Searching crystals of four elements for a given formation energy

Among 10 crystals of four elements, the search looks for one with a formation energy of −1.502 eV/atom (within 0.060 eV/atom). Each candidate is calculated separately with PBE in CP2K 2026.2. The search uses the mean atomic mass of each candidate, already known and given in this table.

\begin{tabular}{lr}
\hline
candidate & mean atomic mass (u) \\
\hline
Lu2CoRuC2 (Pmmm) & 89.0 \\
Zn3Cd3Se2S4 (P3m1) & 68.3 \\
Y6ScInN8 (R-3m) & 50.3 \\
ZrHfCrN3 (P3m1) & 60.6 \\
Hf4Ti2C3N3 (Pm) & 74.0 \\
Sr4NbSbO8 (C2/m) & 49.5 \\
HfTa3As2C2 (P3m1) & 111.9 \\
Ta2NbMoC4 (Cm) & 74.8 \\
K2NbAgS4 (Fddd) & 50.9 \\
HfGe2SnO8 (P2/m) & 47.5 \\
\hline
\end{tabular}

The choice of candidates is guided by earlier results for crystals of four elements. In these, a higher mean atomic mass has mostly come with a higher formation energy.

For the first candidate, ZrHfCrN3, the calculation gives −1.408 eV/atom.

To bring the result down, the search picks a crystal with a lower mean atomic mass: K2NbAgS4 (50.9 u). It gives −1.052 eV/atom.

Contrary to the rule of thumb, K2NbAgS4 moved the result away from the target. The mean atomic mass alone does not decide the outcome, and the search goes on. To bring the result down, the search picks a crystal with a lower mean atomic mass: HfGe2SnO8 (47.5 u). It gives −1.949 eV/atom.

To bring the result up, the search picks a crystal with a higher mean atomic mass: Y6ScInN8 (50.3 u). It gives −1.536 eV/atom.

This crystal meets the target of −1.502 eV/atom, which ends the search.